This brief seeks the pressure that brings the density of Al2SeS (P-6m2) to 3.166 g/cm³ within 0.010 g/cm³, using PBE+D3(BJ) in VASP. No settings other than 0, 1, 2 and 4 GPa are available for calculation.

The search starts at 0 GPa, which gives 2.994 g/cm³. With the result too low and given that pressure raises the density, the search moves to 1 GPa: 3.086 g/cm³. From the last two runs, a linear estimate places the target at roughly 1.9 GPa. The run at 2 GPa, the nearest setting, yields 3.161 g/cm³. The result is close enough to the target, and no further runs are needed.